Which of 9 manganese-doped crystals that contain silicon has a change in volume per atom of -0.37 %, within 0.06 %? The change in volume per atom is calculated with r2SCAN in the unnamed plane-wave code, one candidate at a time.

Known from earlier calculations, the distance to the site's neighbours of each candidate is given in the following table.

```
candidate,crystal structure,defect,mean distance to neighbours (Å)
FeCo2Si,Heusler,"Mn-doped, cell of 32 atoms",2.410
Ti2NbSi2,P4/mbm,"Mn-doped, cell of 30 atoms",2.580
Ta2Si,I4/mcm,"Mn-doped, cell of 24 atoms",2.568
SiGe3,C2/m,"Mn-doped, cell of 48 atoms",2.443
NiSi2,fluorite,"Mn-doped, cell of 24 atoms",2.407
RuSi,CsCl type,"Mn-doped, cell of 32 atoms",2.449
SiC,zinc blende,"Mn-doped, cell of 32 atoms",1.964
CdSiP2,I-42d,"Mn-doped, cell of 40 atoms",2.472
Si3N4,P6_3/m,"Mn-doped, cell of 42 atoms",1.835
```

In earlier results for manganese-doped crystals that contain silicon, crystals with a larger distance to the site's neighbours mostly show a smaller change in volume per atom. That is the rule used here to select candidates. We start with Mn-doped SiC. Its change in volume per atom comes out as 0.81 %. That is too high, so the next candidate should have a larger distance to the site's neighbours: Mn-doped FeCo2Si, with 2.410 Å. It gives -0.35 %. That is within the tolerance, so this crystal is the answer, found after two runs.